Using G0W0@LDA in ABINIT, we search for the biaxial strain in the (0001) plane at which the minimum direct gap of BiTeCl (P6_3mc) lies within 0.020 eV of 1.519 eV. The crystal structures used here had been relaxed beforehand with another method, PBE+D3(BJ). Runs are available only at -1, 0, +1 and +2 %, and no intermediate settings may be used.

The first run, at 0 %, gives 1.768 eV. We are above the target and do not yet know the direction to move in, so we calculate at +2 % as well and get 1.532 eV. This falls within the tolerance, and with it the search ends after two runs in all.